Calculations with GPAW at the PBEsol level are used to find the thickness of a film with (110) faces at which Zn2SiO4 (I-42d) has a band gap of 2.333 eV ± 0.030 eV. The permitted settings are 5, 7.5, 9.9 and 12.4 Å. No other values can be requested.

Run 1: 12.4 Å, result 2.228 eV. After the first run, at a boundary setting, the value fell short of the target. The search continues on the one remaining side with 9.9 Å, which yields 2.240 eV.

The previous step was too small. Going further, to 7.5 Å, gives 2.352 eV. This is within the tolerance, and the search ends.